At which strain along [110] under uniaxial stress does the transverse strain of Sr2NbRuO6 (P4/mmm) come to 0.6 %, to within 0.1 %? We answer this question with PBE calculations in VASP 6.6.1. Only the settings -2, -1, +1 and +2 % may be used for runs. Intermediate values are not accessible.

The calculation at +2 %, our starting point, gives -0.6 %.

As the value found so far is too low and a crystal that is stretched in one direction usually shrinks across it, the search continues with -1 %. The result at this setting is 0.3 %.

A linear estimate from the last two results places the target near -2.0 %. We therefore run at -2 %, the nearest setting available, and obtain 0.6 %.

This agrees with the target within the tolerance, and the search concludes.